# Matching a target effective electron mass among crystals of 5 elements

The search looked for an effective electron mass of 0.62 mₑ, within 0.02 mₑ, among 15 crystals of 5 elements. Each candidate was calculated in turn in the unnamed code at the PBEsol level.

Values of band gap from earlier calculations were available for all candidates and are given below.

```
candidate       structure  band gap (eV)
Cd2SiGeAs3P            P1           0.44
BaSrZrSnO6         P4_2/m           4.09
Rb2KTa2NbO9          P3m1           2.19
AlGaInBP4              Pm           0.54
CaMg2ZnCd2Se6          Cm           1.45
LaTaSiGeO8          I-4m2           3.15
ScAlGa4In2O12          P1           2.16
K3NaTeSeO8           P3m1           2.83
Ba2SrCaNb2O9        P-3m1           3.01
Sr2Ca2BiSbO          I4mm           0.70
LiCdAgSiS4            I-4           1.71
SrCa2Ga3Ge3H3          R3           0.33
MgAu2SiSe3S            Cm           0.38
Zn3Al3Sb2AsSe3         Cm           0.47
Al2Ga3InAsN5           P3           1.31
```

In earlier results for crystals of 5 elements, those with a larger band gap tended to have a larger effective electron mass. Candidates were chosen with this in mind.

First, Cd2SiGeAs3P was taken, giving an effective electron mass of 0.04 mₑ.

A candidate with a larger band gap was needed because the result was too low. LaTaSiGeO8, with 3.15 eV, gave 0.62 mₑ.

With this result the crystal sought was found, and no further candidates were calculated.